Crystals of three elements: looking for a suitable minimum direct gap

I looked for one of 12 crystals of three elements with a minimum direct gap of 1.88 eV within 0.10 eV, calculating the candidates one by one with LDA in SIESTA 5.4.2. I should mention that the crystal structures were relaxed beforehand with HSE06, not with the method used here.

For guidance, the table below gives the known mean atomic mass of each candidate.

\begin{tabular}{lrr}
\hline
candidate & structure & mean atomic mass (u) \\
\hline
KTaO3 & cubic perovskite & 54 \\
Ge2Bi2O7 & Fd-3m & 61 \\
HfCdO3 & R-3 & 68 \\
Pb2Bi2O7 & Fd-3m & 86 \\
Si2Bi2O7 & Fd-3m & 53 \\
ZrGeO4 & I4\_1/a & 38 \\
BaSiF6 & R-3m & 35 \\
CaAl2O4 & P2\_1/m & 23 \\
SrCa4O5 & C2/m & 33 \\
GaAgTe2 & I-42d & 108 \\
Sn2Bi2O7 & Fd-3m & 70 \\
BaMg2As2 & P-3m1 & 67 \\
\hline
\end{tabular}

Earlier results for crystals of three elements show that those with a higher mean atomic mass mostly have a smaller minimum direct gap, and I used that to guide the choice.

1. I started with GaAgTe2, which came out at 0.22 eV.
2. With the result too low, I turned to Pb2Bi2O7, which has a lower mean atomic mass (86 u), and obtained 1.95 eV.

So this is the crystal in question, and the search ended after two runs.